## VSi2B (R3m): mean nearest-neighbour distance against pressure

The mean nearest-neighbour distance of VSi2B (R3m) should come to 2.2016 Å, within 0.0030 Å. Runs with PET-OMat-S in UPET 0.3.1 search for the pressure that gives it. The only available settings are 0, 2, 4 and 8 GPa.

The search starts at 0 GPa, which gives 2.2284 Å. The current result is too high. This points to 4 GPa, because pressure usually brings the atoms closer together, and the run at 4 GPa gives 2.2105 Å.

Moving further in the same direction, to 8 GPa, gives 2.1945 Å. The search ends without a match. Of 4 GPa and 8 GPa, whose results enclose the target 2.2016 Å, 8 GPa is closer with 2.1945 Å, but still outside tolerance. A linear estimate places the target at about 6.2 GPa.